Finding the share of Sn replaced by Si at which SnO2 (rutile) reaches a target mean nearest-neighbour distance

The aim of this numerical experiment is to find the share of Sn replaced by Si at which the mean nearest-neighbour distance of SnO2 (rutile) reaches 2.035 Å, within 0.010 Å, using rigid-ion Morse calculations in LAMMPS 22 Jul 2025. Runs are available at 0, 25, 50 and 75 % and at no other setting.

At 50 %, the starting point of the search, the result is 1.841 Å. Since the value is too low and a single point cannot indicate which way to proceed, a second run at 75 % follows. It gives 1.836 Å. The last step went the wrong way, so the next run is made on the other side, at 25 %, and gives 1.925 Å. The last step went in the right direction but not far enough, so we continue further to 0 %, which gives 2.039 Å. At 0 % the result of 2.039 Å satisfies the target of 2.035 Å, and no further runs are needed. In total, four runs were made. If the runs are interpolated, the setting at which the value is exactly 2.035 Å comes to about 0.9 %.